## Search over biaxial strain in the (0001) plane for a set band gap of WMoSe4 (P-6m2)

The question is which biaxial strain in the (0001) plane brings the band gap of WMoSe4 (P-6m2) to 0.74 eV, within 0.01 eV. Calculations with LDA (VWN) in FLEUR answer it. The structures were relaxed beforehand with PBE+D3(BJ). The available settings are 0, +1.2, +2.4 and +3.6 %. No others can be run.

First setting: +3.6 %. Result: 0.52 eV.

The first setting lay at the edge of the range. The resulting value was too low. The search could only continue in one direction. It continued with +1.2 %. The value there is 0.72 eV.

The last step went the right way, but not far enough. The next run goes further, to 0 %. It gives 0.74 eV.

The value falls inside the tolerance. The search took three runs in all.